The question is which of 8 crystals of space group I-4m2 has a band gap of 2.78 eV, to within 0.10 eV. We answer it with PW91 calculations in SIESTA 5.4.2, one candidate at a time. The calculations start from structures relaxed with PBEsol. Each candidate's mean atomic mass, known in advance, appears in the table below.

| candidate | mean atomic mass (u) |
|---|---|
| AlIn2P3 | 58 |
| Ga5SbAs2P2 | 68 |
| In5SbAs2P2 | 91 |
| LuTaSi2O8 | 45 |
| B5SbAs2P2 | 39 |
| BaCoPtAs2 | 108 |
| Mg4CdS5 | 37 |
| Al5SbAs2P2 | 47 |

We rely on earlier results for crystals of space group I-4m2, in which a higher mean atomic mass mostly accompanies a smaller band gap, to select among the candidates. The search begins with In5SbAs2P2, which yields 0.00 eV. The value falls short of the target, and we choose B5SbAs2P2, whose mean atomic mass is lower at 39 u. It gives 0.40 eV. Since the result is too low, the next candidate has a lower mean atomic mass. For Mg4CdS5 (37 u), we obtain 2.84 eV. This crystal therefore matches the target of 2.78 eV, and the search stops after three runs.